## Finding a match for a given band gap in crystals of space group P1

Which of these 8 crystals of space group P1 has a band gap of 2.2 eV, within 0.2 eV? We calculate the band gap one candidate at a time, using HSEsol in the unnamed plane-wave code. Structures were not relaxed in these runs. They had been relaxed earlier with PBEsol. The table lists the known mean atomic mass of each candidate.

```
candidate,mean atomic mass (u)
Li2H6SeSO10,14.55
SiGe2SnO8,35.00
Zn6Te2Se3S,76.37
YScSiGeO7,31.51
ScAlGa4In2Se12,76.41
ScAlGa4In2O12,38.62
ScAlGa4In2S12,48.26
Ti2Si3SnO12,27.26
```

For crystals of space group P1, earlier results show a trend: those with a higher mean atomic mass mostly have a smaller band gap. The search uses this.

The first run is on ScAlGa4In2O12. It gives 3.8 eV. Too high. Next is a crystal with a higher mean atomic mass: Zn6Te2Se3S, at 76.37 u. It gives 1.4 eV. The result is below target. We move to a lower mean atomic mass and pick ScAlGa4In2S12 (48.26 u). Result: 2.1 eV. This crystal fits the target 2.2 eV. The search ends here, after three runs.